Using LDA in SIESTA 5.4.2, we calculate the volume per atom of 11 crystals that contain strontium one at a time until one reaches 13.13 Å³, within 0.60 Å³.

What we know beforehand is the mean atomic mass of every candidate, listed here:

```
candidate	structure	mean atomic mass (u)
BaSrPb2S6	I-42m	83.17
Sr2SnPbO6	I4/m	59.71
Sr2ZrPbO6	P4/mmm	56.97
Sr3SbN	Pm-3m	79.73
SrCaZr2O6	I-42m	40.61
SrGa2Ir3	P6/mmm	133.95
SrGeO3	cubic perovskite	41.65
Sr3P2O8	R-3m	34.83
SrHfBi6	P4/mmm	190.00
Ba3SrTa2O9	P-3m1	67.03
SrZn2As2	P-3m1	73.64
```

For crystals that contain strontium, earlier results indicate that the mean atomic mass and the volume per atom mostly rise together, with a higher mean atomic mass going with a larger volume per atom. We let this guide the search.

1. The search starts with Ba3SrTa2O9, for which the result is 14.87 Å³.
2. Since the result is above the target, we turn to a crystal with a lower mean atomic mass, namely Sr2ZrPbO6 (56.97 u). It gives 14.22 Å³.
3. On a straight line through the last two points, the target corresponds to a mean atomic mass of about 40.10 u. We therefore take SrCaZr2O6, whose mean atomic mass of 40.61 u is the closest left, and obtain 13.01 Å³.

We have therefore found the crystal in question and can stop here.